**Search among crystals that contain niobium for a specified density**

This search concerns 12 crystals that contain niobium, of which one with a density within 0.30 g/cm³ of 8.18 g/cm³ is to be found. Each candidate is evaluated separately in UPET with PET-OMat-S.

For guidance, the mean atomic mass of every candidate, known in advance, is tabulated below.

```
candidate	mean atomic mass (u)
LiNbO3 (cubic perovskite)	30
Zr4Ti2NbMoSi8 (Cm)	55
NbVN2 (Cmc2_1)	43
Nb6PdPt (P4/mmm)	107
Nb2CN (C2/m)	53
HfTa2NbN4 (Pmm2)	86
Ti2NbPt (Heusler)	96
Ta2NbN3 (P-3m1)	83
Nb2CrMoN2 (P4mm)	60
Ti2NbAl6 (C222)	39
NbVIr2O8 (Pmmm)	55
HfTaNbN3 (Imm2)	82
```

For crystals that contain niobium, earlier results indicate that the density is mostly higher where the mean atomic mass is higher. The candidates are chosen on this basis. Starting with Ti2NbAl6, a value of 3.83 g/cm³ was obtained. As the last result is too low, HfTaNbN3, with a higher mean atomic mass (82 u), was calculated next and gave 12.20 g/cm³. A straight line through the last two results put the target at a mean atomic mass of about 61 u. Of the remaining candidates, Nb2CrMoN2 came nearest (60 u) and gave 8.34 g/cm³. With this result inside the tolerance, the search among the crystals was concluded after three runs.